KClO4 (F-43m): density controlled by pressure

At which pressure does KClO4 (F-43m) attain a density of 2.51 g/cm³, to within 0.02 g/cm³? This was determined from PBEsol calculations performed with GPAW 26.7.0. Calculations are available only at the following settings: 0, 1.5, 3 and 4.5 GPa.

The first run, at 0 GPa, gives 2.18 g/cm³.

Because pressure raises the density, a value that is too low indicates on which side the target lies. The next run was therefore made at 3 GPa and yielded 2.47 g/cm³.

The value approached the target but did not reach it. A run further along, at 4.5 GPa, gives 2.57 g/cm³.

Although the target of 2.51 g/cm³ is bracketed by the results at the adjacent settings 3 GPa and 4.5 GPa, neither result lies within the tolerance. Of the two, 3 GPa comes closest, giving 2.47 g/cm³. Interpolating linearly between them places the target near 3.6 GPa.

All of the calculations discussed in this section are listed below in the order of execution.

```
pressure (GPa)  density (g/cm³)
0                          2.18
3                          2.47
4.5                        2.57
```